Finding the strain along [001] under uniaxial stress that gives NbP (I4_1md) the wanted mean nearest-neighbour distance

The question here is what strain along [001] under uniaxial stress brings the mean nearest-neighbour distance of NbP (I4_1md) to 2.5285 Å, to within 0.0010 Å. Calculations with PET-OMat-S+D3(BJ) in UPET answer it. The runs are limited to the following settings: -2, -1, 0, +1 and +2 %.

Starting point 0 %, result 2.5185 Å.

The value so far is too low. Since stretching a crystal usually moves its atoms apart, the next run goes to +2 %, which gives 2.5290 Å.

That meets the target of 2.5285 Å within the tolerance. The search is finished.